The task is to find, among 13 crystals of four elements, a crystal with a formation energy of -0.94 eV/atom, within 0.10 eV/atom. Candidates are calculated one at a time with PBEsol in VASP.

For every candidate, the mean atomic mass is known in advance, as listed here.

```
candidate    structure  mean atomic mass (u)
CdHg4Te4Se          P1                   150
W2MoSi3Ge3          Cm                    85
Ti8Al4CN3        P-3m1                    34
HfNb2Mo3N6        P3m1                    61
AlGaAg6F12        R-3m                    49
YScAl2O6        P4/mmm                    28
MgZnAsI           P3m1                    73
LiAl3As2Se2      P-4m2                    49
Mn4Co8Pb3Sb      Pm-3m                    90
Ca2TiReO6        Fm-3m                    41
ZrHf2CN2          I4mm                    81
HfTa2PbSe8          Cm                   115
Ta3NbGa4O16      I-42m                    49
```

Among crystals of four elements, those with a higher mean atomic mass have mostly had a higher formation energy in earlier results, and the search uses this as a guide.

The search starts with AlGaAg6F12, which gives -1.69 eV/atom.

Too low. Moving to a higher mean atomic mass, the next candidate is MgZnAsI (73 u), with a result of -0.41 eV/atom.

The linear estimate from the last two results is a mean atomic mass of about 63 u. HfNb2Mo3N6, with 61 u, is the nearest remaining candidate. Its result is -0.97 eV/atom.

HfNb2Mo3N6 meets the target with -0.97 eV/atom, after three runs.